### Tuning the volume per atom of Hf4Tl3 (P6/mmm) through the share of Tl replaced by Sn

At which share of Tl replaced by Sn does Hf4Tl3 (P6/mmm) attain a volume per atom of 22.467 Å³ within 0.020 Å³? I address this question with PET-OMat-S in UPET. For this question I was limited to 0, 33.3, 66.7 and 100 %.

I start at 66.7 % and obtain 22.364 Å³.

The value so far falls short of the target. To find the right direction, I make a second run at 100 % and find 22.339 Å³.

The change moved away from the target. I therefore try 33.3 %, on the opposite side, and obtain 22.480 Å³.

This is close enough to 22.467 Å³ to meet the tolerance, and I stopped there.